Finding the pressure that gives AlBN2 (P3m1) the wanted volume per atom

We want the pressure at which AlBN2 (P3m1) has a volume per atom of 9.96 Å³, within 0.05 Å³. The calculations for this are done with PBE+D3(BJ) in VASP. Only the settings 0, 1.5, 3 and 4.5 GPa can be used for the runs, so we have to pick from this list.

The calculation at 0 GPa comes first and gives 11.03 Å³.

The current result is too high. We can use what we know, namely that pressure lowers the volume per atom, to pick 1.5 GPa as the next setting. It gives 10.58 Å³.

A linear estimate based on the last two runs points to about 3.6 GPa. At 3 GPa, the nearest available setting, the result is 10.26 Å³.

With a straight line through the two latest results, we expect the target near 4.4 GPa. The nearest setting we have is 4.5 GPa, and there we get 9.99 Å³.

This falls within the tolerance, so the search is finished.